### Which biaxial strain in the (001) plane gives BaSrTi2O6 (Fm-3m) the wanted volume per atom

Calculations with LDA in VASP 6.6.1 determine at which biaxial strain in the (001) plane the volume per atom of BaSrTi2O6 (Fm-3m) reaches 11.714 Å³, to within 0.040 Å³. Calculations are available only at -1.5, 0, +1.5 and +3 %.

Run one, at 0 %: 11.947 Å³. So far the result is too high. Because stretching a crystal usually gives it more volume, the search moves to -1.5 %. The result there is 11.708 Å³. This is within the tolerance, so the search ends.